Which share of Te replaced by Se gives CdTe (zinc blende) a Young's modulus of 29.7 GPa? A result within 0.5 GPa counts as a hit. Runs are made with PET-MAD-S 1.6+D3(BJ) in UPET. The runs are limited to 0, 25, 50, 75 and 100 %.

The first run is at 25 %. It gives 35.0 GPa.

The result is above the target. We do not yet know the direction. A second run at 50 % gives 36.4 GPa.

The result moved away from the target. We therefore try 0 %, in the other direction. The result is 29.4 GPa.

The result agrees with 29.7 GPa within the tolerance. The search ends after three runs.

An interpolation between the runs puts exactly 29.7 GPa at about 1.3 %.

Every run from this section appears in the following table. The rows follow the order of the runs.

| share replaced (%) | Young's modulus (GPa) |
|---|---|
| 25 | 35.0 |
| 50 | 36.4 |
| 0 | 29.4 |